This memo describes a search for the share of Si replaced by Ge at which W2MoSi6 (C222) has a lattice parameter b of 8.101 Å, with a tolerance of 0.020 Å. The calculations use PBEsol in GPAW. Only the following settings can be evaluated: 0, 33.3, 50, 83.3 and 100 %.

The starting point is 100 %. The result there is 8.304 Å.

The opening run was placed at the end of the range and returned a value above the target. This leaves candidate settings on one side only. The run at 83.3 % follows and yields 8.253 Å.

A linear estimate from the last two runs places the target near 34 %. The run is therefore made at 33.3 %, the closest available setting, and gives 8.072 Å.

With the target enclosed by the values at 33.3 % and 83.3 %, the search continues at 50 %, which yields 8.114 Å.

This is within the tolerance of the target, and the search ends.

For reference, interpolation between the runs gives about 44.8 % as the setting for exactly 8.101 Å.

The following table records all runs described above, in chronological order.

<table>
<tr><th>share replaced (%)</th><th>b (Å)</th></tr>
<tr><td>100</td><td>8.304</td></tr>
<tr><td>83.3</td><td>8.253</td></tr>
<tr><td>33.3</td><td>8.072</td></tr>
<tr><td>50</td><td>8.114</td></tr>
</table>